Out of 13 crystals of space group Pmmm, I looked for one with a longitudinal speed of sound of 6.31 km/s, within 0.10 km/s. Each candidate was calculated in turn using MACE-MPA-0 in MACE.

The table below lists the mean nearest-neighbour distance of each candidate, taken from earlier calculations.

```json
[
  {"candidate": "TiNb3O8", "mean nearest-neighbour distance (Å)": 2.0230},
  {"candidate": "MnFeNiPd", "mean nearest-neighbour distance (Å)": 2.6292},
  {"candidate": "Co3Cu2Ru", "mean nearest-neighbour distance (Å)": 2.4560},
  {"candidate": "HfSiGeSnO8", "mean nearest-neighbour distance (Å)": 1.9406},
  {"candidate": "ZrNb3O8", "mean nearest-neighbour distance (Å)": 2.0554},
  {"candidate": "MnCoPd2", "mean nearest-neighbour distance (Å)": 2.6816},
  {"candidate": "Sr2MnInO5F", "mean nearest-neighbour distance (Å)": 2.1315},
  {"candidate": "Fe2PdPt", "mean nearest-neighbour distance (Å)": 2.6931},
  {"candidate": "MgZnCu2O4", "mean nearest-neighbour distance (Å)": 2.1217},
  {"candidate": "ThLaZn4", "mean nearest-neighbour distance (Å)": 2.8477},
  {"candidate": "HfNb3O8", "mean nearest-neighbour distance (Å)": 2.0597},
  {"candidate": "MnPdPtRu", "mean nearest-neighbour distance (Å)": 2.7379},
  {"candidate": "CoCu2Pt", "mean nearest-neighbour distance (Å)": 2.5457}
]
```

In earlier results for crystals of space group Pmmm, the mean nearest-neighbour distance and the longitudinal speed of sound mostly move in opposite directions, with a larger mean nearest-neighbour distance going with a lower longitudinal speed of sound, and this guided the choice.

1. The calculation for ZrNb3O8, the first candidate, gives 7.41 km/s.
2. Since the result is too high, I moved to Co3Cu2Ru, whose mean nearest-neighbour distance is larger at 2.4560 Å, and this gives 5.62 km/s.
3. Since the result is too low, I moved to Sr2MnInO5F, whose mean nearest-neighbour distance is smaller at 2.1315 Å, and this gives 5.99 km/s.
4. As this is too low, a crystal with a smaller mean nearest-neighbour distance was needed, and HfNb3O8, at 2.0597 Å, gives 6.93 km/s.
5. A linear estimate based on the last two results suggests a mean nearest-neighbour distance of about 2.1071 Å. Of the remaining crystals, MgZnCu2O4 (2.1217 Å) lies nearest to this, and its result is 6.27 km/s.

As this falls within the tolerance, this crystal is the one sought, and no further crystals were examined.